# Selecting from films that contain selenium by ionisation energy

Sought: a crystal among 10 films that contain selenium with an ionisation energy of 4.666 eV, to within 0.060 eV. Calculations use r2SCAN in VASP, one candidate after another.

The following values of mean nearest-neighbour distance for the candidates come from earlier calculations.

| candidate | crystal structure | film | mean nearest-neighbour distance (Å) |
|---|---|---|---|
| SnPb2Te2Se(11-20) | P-3m1 | 8.9 Å | 2.9170 |
| InAgSe2(11-20) | P3m1 | 4.3 Å | 2.5249 |
| Pb4TeSeS2(100) | C2/m | 14.0 Å | 2.8232 |
| Sn3TeSeS(11-20) | P3m1 | 6.4 Å | 2.6691 |
| MgBeSe2(11-20) | P3m1 | 11.6 Å | 2.2906 |
| Zn3SeS2(11-20) | P3m1 | 3.9 Å | 2.2700 |
| ZrSeS(110) | Imma | 10.7 Å | 2.5248 |
| MgZn2Se3(010) | Imm2 | 6.1 Å | 2.4195 |
| GeSnTeSe(11-20) | R3m | 8.4 Å | 2.6919 |
| ZnCdTeSe(11-20) | R3m | 4.3 Å | 2.4854 |

For films that contain selenium, earlier results show that the ionisation energy is mostly lower when the mean nearest-neighbour distance is larger, so the next candidate is chosen with that in mind.

The search starts with ZrSeS(110), which gives 6.019 eV. The result is too high. Next is SnPb2Te2Se(11-20), whose mean nearest-neighbour distance is larger at 2.9170 Å, and it gives 4.663 eV. This crystal is the one that was looked for, so the search ends here.